The aim is to find the biaxial strain in the (001) plane that brings the density of CoNiSiGe (P2_1) to 7.760 g/cm³, within 0.010 g/cm³. This is done by a sequence of calculations with WC in SIESTA 5.4.2. The settings open to calculation are restricted to -1.6, -0.8, 0, +0.8 and +1.6 %.

At 0 %, the first run yields 7.813 g/cm³. Because the current result is too high and stretching a crystal usually lowers its density, the search proceeds to +0.8 %. The value found there is 7.757 g/cm³. With this result the target of 7.760 g/cm³ is reached within the tolerance, and the search is ended.